One candidate at a time, PBEsol calculations in VASP 6.6.1 are used to find which of 8 crystals of three elements reaches a mean nearest-neighbour distance of 2.053 Å, to within 0.020 Å.

Already available for all candidates is the mean atomic mass:

```
candidate,structure,mean atomic mass (u)
Si7Ge3C2,Cm,36.5
MgCd3O4,P-4m2,53.2
Mn2NiPt,Cmmm,90.9
Cu2PtRh,P3m1,106.3
Ca2AuC,Cmcm,72.3
CrFeB4,P-6m2,25.2
Ga2CdS4,I-4,54.3
KInS2,R-3m,54.5
```

Earlier results for crystals of three elements show that those with a higher mean atomic mass mostly have a larger mean nearest-neighbour distance. This trend, which holds for crystals of three elements, was used to guide the choice. The first candidate is KInS2. Its mean nearest-neighbour distance comes out as 2.772 Å. To bring the value down, CrFeB4 is calculated (mean atomic mass 25.2 u, lower): 1.866 Å. A straight line through the last two results puts the target at a mean atomic mass of about 31.2 u. Of those left, Si7Ge3C2 comes nearest (36.5 u) and gives 2.129 Å. No untried candidate lies between 25.2 u and 36.5 u in mean atomic mass, which is the range indicated for the wanted crystal by the results and the search rule. The search was therefore stopped after three runs. Closest value recorded: 2.129 Å, for Si7Ge3C2.